Task: among 13 crystals of two elements, find one whose Debye temperature is 271.30 K, within 20.00 K. Candidates are computed one after another. We use r2SCAN in GPAW.

The mean nearest-neighbour distance of every candidate is known from earlier calculations. It is shown below.

```
candidate           mean nearest-neighbour distance (Å)
BaSe (rock salt)                                 3.3295
Si3Sn (P3m1)                                     2.4241
RbAu (CsCl type)                                 3.5510
LiGa3 (Cu3Au type)                               2.8381
NaI (rock salt)                                  3.2338
VRu (CsCl type)                                  2.6054
Li3In (Fm-3m)                                    2.8836
LiCl (rock salt)                                 2.5587
CeB6 (Pm-3m)                                     1.8351
TaGe (rock salt)                                 2.6164
TlSe (I4/mcm)                                    2.8906
FeCo (WC type)                                   2.4009
LiI (rock salt)                                  3.0166
```

The choice rests on earlier results for crystals of two elements. There, a larger mean nearest-neighbour distance mostly comes with a lower Debye temperature. We start with LiCl. The result is 444.34 K. The result lies above the target. So we move to a larger mean nearest-neighbour distance. LiI, with 3.0166 Å, gives 202.44 K. A straight line through the last two results puts the target at a mean nearest-neighbour distance of about 2.8863 Å. Among those left, Li3In comes nearest, at 2.8836 Å. It gives 279.70 K. The result meets 271.30 K. So this crystal is the answer.